We wanted to find the pressure at which the lattice parameter a of BaSrTiSnO6 (Pmmm) came to 4.0147 Å, within 0.0030 Å, and answered this with PET-OMat-S+D3(BJ) calculations in UPET 0.3.1. Only 0, 2.5, 5 and 7.5 GPa were open to calculation, so the answer had to be chosen from among these values.

We began at 0 GPa and obtained 4.0554 Å. At this stage the value was too high. It is known that pressure usually shortens the lattice parameters. The search therefore continued with 2.5 GPa, and the result was 4.0339 Å.

A straight line through the last two runs reached the target at about 4.7 GPa. The nearest available setting was 5 GPa, which gave 4.0140 Å. The value was within the tolerance of the target, which ended the search.